The question addressed here is which share of Sn replaced by Ge brings the mean nearest-neighbour distance of Sn (Ia-3) to 2.653 Å, to within 0.020 Å, and it is answered by a series of r2SCAN calculations with GPAW. The setup permits computations at 0, 25, 50, 75 and 100 %, and no further settings are included in the series.

At 75 %, the starting point of the search, the result is 2.511 Å. The first value is below the target, and to learn which direction to take, we perform a second run at 50 %, where the result is 2.575 Å.

A straight line through the last two runs reaches the target at about 20 %. The nearest available setting is 25 %, and there the calculation gives 2.667 Å. With this value inside the tolerance, the search is complete after three runs.